For 11 crystals of space group Imma, the task is to find one whose maximum zone-centre phonon frequency without LO shift equals 525 cm⁻¹ within 10 cm⁻¹, by calculating the maximum zone-centre phonon frequency without LO shift of single candidates in MACE with MACE-MPA-0.

Values of volume per atom from earlier calculations are given for all candidates in the following table.

```
candidate  volume per atom (Å³)
ZrVMn                    15.403
TiMoN                    12.158
WSnS4                    22.194
HfVMn                    15.206
ReSnS4                   21.819
TaAl4W                   15.485
FePdB2                    9.207
MgScGaO4                 11.528
AlCuPt                   13.678
CaMnSnO4                 14.325
GaInCuO4                 11.971
```

In earlier results for crystals of space group Imma, the volume per atom and the maximum zone-centre phonon frequency without LO shift mostly move in opposite directions: a larger volume per atom goes with a lower maximum zone-centre phonon frequency without LO shift. This trend is used in selecting the next candidate.

Starting with AlCuPt, a value of 427 cm⁻¹ was obtained. Being below the target, the result points to a smaller volume per atom. For MgScGaO4 (volume per atom 11.528 Å³), the calculation gave 620 cm⁻¹. A straight line through the last two results put the target at a volume per atom of about 12.586 Å³. Of the remaining candidates, TiMoN came nearest (12.158 Å³) and gave 520 cm⁻¹. The result lies within the tolerance, and the crystal is taken as the one that was looked for.